## A crystal with a chosen density, picked from crystals of space group C2

Question: which of 10 crystals of space group C2 has a density of 2.609 g/cm³, within 0.300 g/cm³? The density is calculated with PBE in VASP 6.6.1, one candidate at a time. Known mean atomic mass for each candidate:

```
candidate  mean atomic mass (u)
BeB2P3                       21
NaOs2                       134
Al3BAs4                      49
Mg7Te                        37
Si2GeO6                      25
CaH5                          8
Al5As                        35
Mo6H                         82
NbP                          62
Ge                           73
```

For crystals of space group C2, mean atomic mass and density mostly rise together: a higher mean atomic mass, a higher density. This guides which candidate comes next.

Al3BAs4 is calculated first. It gives 3.856 g/cm³. That is too high. So the next candidate has a lower mean atomic mass: Mg7Te, with 37 u. It gives 2.626 g/cm³. That matches 2.609 g/cm³. Search done after two runs.